For Co2Ni3Si10 (I4/mmm), we want a volume per atom of 12.277 Å³ (within 0.020 Å³) and ask which biaxial strain in the (001) plane gives it. Calculations with PBEsol in VASP 6.6.1 were used to find out. The calculations could be done at -4.5, -3, -1.5 and 0 % only.

The first run, at 0 %, gives 12.718 Å³.

Our current value is too high. From physics we expect that stretching a crystal usually gives it more volume. Following that, we chose -3 %, and it gave 12.405 Å³.

Drawing a straight line through the last two results puts the target near -4.2 %, so we ran the closest available setting, -4.5 %, and got 12.268 Å³.

This is close enough to 12.277 Å³, and we are done after three runs.